At which pressure does the mean nearest-neighbour distance of LiTa2AgO6 (Cmmm) reach 2.0535 Å, within 0.0020 Å? This is answered by calculations with PBE in VASP 6.6.1. The possible settings for a run are limited to 0, 3, 6 and 12 GPa, so the answer has to be found among these values.

The first run, at 0 GPa, gives 2.0951 Å. Because pressure usually brings the atoms closer together, a result that is too high tells us which side to search next. The protocol takes 6 GPa and obtains 2.0716 Å. A linear estimate from the last two points puts the target near 10.6 GPa, so the run is made at 12 GPa, the closest setting available, and gives 2.0523 Å. That is within the tolerance, and no further run is needed.